Selecting among crystals of space group P-43m that contain selenium by band gap

The task is to find, among 12 crystals of space group P-43m that contain selenium, a crystal whose band gap is 1.85 eV within 0.04 eV. Each candidate is calculated in turn with WC, using FLEUR. The geometries are those obtained by relaxing each crystal with PBEsol. The following table gives the known mean atomic mass for every candidate.

```
candidate,mean atomic mass (u)
Be4TeSe3,50
Be4Te3Se,62
NaLi7Se4,32
TaCu3Se4,86
Mg3CdSe4,63
NbCu3Se4,75
NbAg3Se4,92
Mg3HgSe4,74
NbAu3Se4,125
Mg3PbSe4,74
Zn4SeS3,55
VCu3Se4,70
```

Earlier results hold a useful trend for crystals of space group P-43m that contain selenium. Their band gaps mostly fall as their mean atomic masses rise, so a higher mean atomic mass points to a smaller band gap, and this guides the choice.

The calculation for VCu3Se4, the first candidate, gives 0.82 eV. This is too low, so the next candidate has a lower mean atomic mass: NaLi7Se4, at 32 u. It gives 2.92 eV. A straight line through the last two points reaches the target at a mean atomic mass near 51 u. Closest among the rest is Be4TeSe3, with 50 u, giving 1.88 eV. Its value matches the target of 1.85 eV within the tolerance, so this is the crystal we were looking for.